On finding a specified volume per atom among crystals that contain ruthenium

Among 14 crystals that contain ruthenium, we seek a crystal whose volume per atom equals 15.39 Å³ to within 0.10 Å³. Candidates are calculated one after the other with AM05, using SIESTA 5.4.2. For all candidates the mean atomic mass is available in advance. It is listed below.

```
candidate  structure  mean atomic mass (u)
BaSrRu2O6       Imm2                    52
NbAlRu2      Heusler                    81
Ru5Mo3           R32                    99
RuSe2           Pa-3                    86
TaAgPtRu       F-43m                   146
RuSi       CsCl type                    65
AgRu       CsCl type                   104
Al4Ni3Ru      P4/mmm                    48
Ti2RuBiO6         R3                    50
RuSi2       fluorite                    52
Ru3Si2         P-6m2                    72
RhRu            P2/m                   102
Ba2TaRuO6     P4/mmm                    65
GaAgPtRu       F-43m                   118
```

Within crystals that contain ruthenium, those with a higher mean atomic mass have in earlier results mostly shown a larger volume per atom. The next candidate is chosen with this in mind.

Starting with GaAgPtRu, one obtains 14.72 Å³. Since the value is too low, the search moves to a higher mean atomic mass and takes TaAgPtRu (146 u), which yields 15.42 Å³. With this result the search among the crystals is complete, after two runs.